## Which share of Li replaced by Ni gives LiH (rock salt) the distance to the site's neighbours I want

Goal: a distance to the site's neighbours of 1.7763 Å for LiH (rock salt), within 0.0100 Å, by adjusting the share of Li replaced by Ni. Calculations: PBE, GPAW 26.7.0. I have 0, 3.7, 6.25 and 12.5 % to choose from when setting up runs, and nothing in between.

At 0 % the result is 2.0117 Å. Since the starting setting was already an extreme one and the result was too high, I could only move in one direction. The next run, with 6.25 %, gives 1.7987 Å. Right direction, not far enough yet. Next is 12.5 %, giving 1.7747 Å. This meets the target of 1.7763 Å within the tolerance, and I stopped after three runs. Interpolated between runs, 1.7763 Å falls at roughly 12.08 %.